Here the search runs over crystals, not settings: 9 crystals of space group Pm-3m that contain selenium, each calculated in turn with PBEsol in GPAW 26.7.0, until one has an elastic constant C11 of 130 GPa within 1 GPa.

We start from the formation energy values of the candidates, which come from earlier calculations:

| candidate | formation energy (eV/atom) |
|---|---|
| Sr3GeSe4 | −1.54 |
| Ba4Se3O | −1.97 |
| Ca4Te3Se | −1.71 |
| Ca3GeSe4 | −1.56 |
| Ba3GeSe4 | −1.44 |
| MgZn3Se4 | −0.61 |
| Ge4SeS3 | −0.27 |
| Mg3ZnSe4 | −1.04 |
| Ba4TeSe3 | −1.95 |

Earlier results for crystals of space group Pm-3m that contain selenium show that those with a higher formation energy mostly have a higher elastic constant C11. We use this to guide the choice.

We start with Sr3GeSe4. Its elastic constant C11 comes out as 117 GPa.

Since the value is too low, the next candidate has a higher formation energy: Ba3GeSe4 with −1.44 eV/atom, giving 104 GPa.

The result for Ba3GeSe4 moved away from the target, against the rule of thumb, so formation energy is not all that counts. We continue the search. Since the value is too low, the next candidate has a higher formation energy: Mg3ZnSe4 with −1.04 eV/atom, giving 130 GPa.

So this is the crystal we wanted, found after three runs.